The question is at which biaxial strain in the (110) plane the strain normal to the plane of BaSnO3 (cubic perovskite) reaches 1.557 %, within 0.100 %. I answer it with PBEsol calculations in VASP. Keep in mind that the setup allows -2.4, -1.2, +1.2 and +2.4 % and nothing else.

The first run, at -1.2 %, gives 0.753 %. The value so far is too low. Since a crystal that is stretched in a plane usually gets thinner across it, I move to -2.4 %, which gives 1.542 %. This meets the target 1.557 % within the tolerance, so no further runs are needed.